We set out to find which share of In replaced by Al gives GaIn3O6 (R3) a formation energy of -1.676 eV/atom, within 0.060 eV/atom, by calculating with PBEsol in VASP. Only certain settings are open to the calculations here, namely 0, 33.3, 66.7 and 100 %.

A first calculation at 100 % comes out at -2.847 eV/atom. The search began at an extreme setting, and the result came out too low. That leaves settings on one side only. Trying 33.3 % next gives -2.071 eV/atom.

The last step went the right way but not far enough, so the next run is at 0 %, further on. It gives -1.716 eV/atom. With -1.716 eV/atom at 0 %, the target is met, after three runs in all.